## Solving for pressure at a prescribed change in volume per atom of AlAs (zinc blende)

The pressure is sought at which the change in volume per atom of AlAs (zinc blende) comes to -6.4 %, within 0.2 %. The change in volume per atom is calculated with SCAN in VASP 6.6.1. Given: calculations can be carried out at 1.5, 3, 4.5 and 6 GPa and at no intermediate or further setting.

Run 1 (4.5 GPa): -5.1 %.

The result exceeds the target. To find the direction, a second run is made at 3 GPa, giving -3.5 %.

Estimate (straight line, last two runs): 5.7 GPa. Available setting closest to it: 6 GPa, with -6.5 %.

That meets the target: 6 GPa, with -6.5 %, after three runs.